Calculations with Stillinger-Weber, run in LAMMPS, are used to find the share of Cd replaced by Hg at which Cd4TeSeS2 (Amm2) has a density of 6.1 g/cm³ to within 0.1 g/cm³. Runs can be performed only at 0, 25, 50, 75 and 100 %.

The first run, at 100 %, gives 8.0 g/cm³. An extreme setting was tried first and gave too high a value. The remaining options all lie on one side, so 50 % comes next: 6.7 g/cm³.

Drawing a straight line through the last two results gives about 27 %, so the next run is at 25 %, the nearest setting. It gives 6.1 g/cm³. The result is close enough to the target, and no further runs are needed.